At which pressure does the lattice parameter a of NbBi2O6 (Pbca) come to 5.32 Å, within a tolerance of 0.01 Å? Calculations with CHGNet 0.3.0, carried out in the chgnet package, are used to answer this. Runs were possible at 0, 5, 10 and 20 GPa only, and the discussion below is confined to these settings.

A first run is made at 0 GPa, yielding 5.46 Å.

At 10 GPa, the calculation gives 5.32 Å. This setting was selected because the preceding value was too high and because pressure usually shortens the lattice parameters.

As this value is within the tolerance of the target, the search is concluded, having required two runs in total.